Runs with PBE in VASP are used to find the biaxial strain in the (0001) plane that brings the Fermi velocity of BiTe (R-3m) to 10.935 ×10⁵ m/s, within 0.010 ×10⁵ m/s. The choice is limited to -1, -0.5, 0, +0.5 and +1 %, since runs are possible only there.

At 0 %, the first run gives 11.096 ×10⁵ m/s. Too high, but a single run gives no direction. A second run at +0.5 % gives 11.136 ×10⁵ m/s. Wrong direction: the next run, at −0.5 % on the other side, gives 11.033 ×10⁵ m/s. A straight line through the last two runs reaches the target at about −1.45 %. The nearest available setting, −1 %, gives 10.936 ×10⁵ m/s. The search therefore ends, since the result is within the tolerance.